### Strain along [100] under uniaxial stress as a means to set the minimum direct gap of Sr2HfTiO6 (Amm2)

This section finds the strain along [100] under uniaxial stress at which Sr2HfTiO6 (Amm2) has a minimum direct gap of 3.22 eV, within 0.02 eV. The runs use r2SCAN in VASP 6.6.1. Runs are available only at -2.4, -1.2, 0, +1.2 and +2.4 %.

A first run is made at 0 %. The result is 3.33 eV.

The value is too high. The direction is not yet known. A second run at +2.4 % gives 3.15 eV.

A straight line through the last two runs reaches the target at about +1.5 %. The nearest setting available is +1.2 %. It gives 3.23 eV.

This lies close enough to the target of 3.22 eV. The search stops after three runs.

The following table gives every run in this section, in the order in which it was carried out.

```
strain (%)  minimum direct gap (eV)
0                              3.33
2.4                            3.15
1.2                            3.23
```